### A screen of crystals of three elements for a chosen band gap

The goal is a band gap of 2.294 eV, within 0.100 eV, among 12 crystals of three elements. Each candidate is calculated in turn, using LDA in ABINIT 10.8.3. All crystal structures used here come from an earlier relaxation with r2SCAN+rVV10. The table below lists the mean atomic mass of each candidate, which is already known.

```
candidate	structure	mean atomic mass (u)
InBN2	Aem2	38.41
InBN2	P3m1	38.41
AlB2N3	Cm	15.10
GaBSb2	P-6m2	81.01
SiGe2C	P-6m2	46.34
Ge2OF2	C2/m	39.85
SiPb2C	P-6m2	113.62
TaSi2C3	P3m1	45.53
NiH2O2	P-3m1	18.54
GaBN2	P3m1	27.14
GaBP2	P-6m2	35.62
Sn4Se3S	Pmm2	92.98
```

The choice is guided by earlier results for crystals of three elements: where the mean atomic mass is higher, the band gap is mostly smaller.

For SiPb2C, the first candidate, the result is 0.000 eV. Below target, so we choose a lower mean atomic mass. SiGe2C (46.34 u) gives 0.000 eV. Since the result falls short, the next pick has a lower mean atomic mass: AlB2N3 at 15.10 u, yielding 2.659 eV. A linear estimate based on the last two results gives a mean atomic mass of about 19.39 u. Of the remaining crystals, NiH2O2 is closest at 18.54 u, and its result is 0.703 eV. The search ends without a match. Going by the results so far and the rule that guided the search, the wanted crystal should have a mean atomic mass between 15.10 u and 18.54 u, but none of the untried candidates falls in that range. The closest result came from AlB2N3, at 2.659 eV.